Calculations with PBE+D3(BJ) in the unnamed code search 9 crystals that contain tellurium for a formation energy of −0.7542 eV/atom, within 0.0200 eV/atom, one candidate at a time. The following table gives the known mean atomic mass of all candidates.

| candidate | mean atomic mass (u) |
|---|---|
| ZrTe2 (P6_3/mmc) | 115.5 |
| AlIn7Te2Se3S3 (P3m1) | 88.7 |
| W4Te3Se5 (Pm) | 126.1 |
| NbTeS (P-6m2) | 84.2 |
| Bi3SbTe6 (R-3m) | 151.4 |
| TaBiTe2Se2 (P3m1) | 133.8 |
| BiSb3Te3Se3 (Pm) | 119.4 |
| ScNbTe4 (P-6m2) | 108.0 |
| InBiTe2S (R3m) | 122.2 |

Earlier results indicate that, within crystals that contain tellurium, the formation energy is mostly higher where the mean atomic mass is higher. This trend guides the selection. The first candidate is AlIn7Te2Se3S3, and its formation energy is −0.4593 eV/atom. To bring the result down, the next candidate is NbTeS, whose mean atomic mass of 84.2 u is lower. It gives −0.7736 eV/atom. The search therefore ends with this crystal, after two runs.